Choosing the pressure for Co2Ni2Pd (R-3m) to reach a set density

The question here is at which pressure the density of Co2Ni2Pd (R-3m) reaches 9.77 g/cm³, within 0.04 g/cm³. We answer it with MACE-MPA-0 calculations in MACE 0.3.16. The calculations are restricted to the following settings: 0, 5, 10 and 20 GPa.

At 0 GPa, the starting point, the result is 9.46 g/cm³. With the value too low, the choice of the next setting follows from the fact that pressure raises the density. Accordingly, 10 GPa is tried next, and it yields 9.88 g/cm³. The values at 0 GPa and 10 GPa lie on opposite sides of the target, so 5 GPa is chosen next. The result is 9.68 g/cm³. Since the settings 5 GPa and 10 GPa are neighbours and their results bracket the target of 9.77 g/cm³ without either falling within the tolerance, no available setting satisfies the requirement. The closest is 5 GPa, which gives 9.68 g/cm³. A straight-line estimate puts the target at about 7.2 GPa.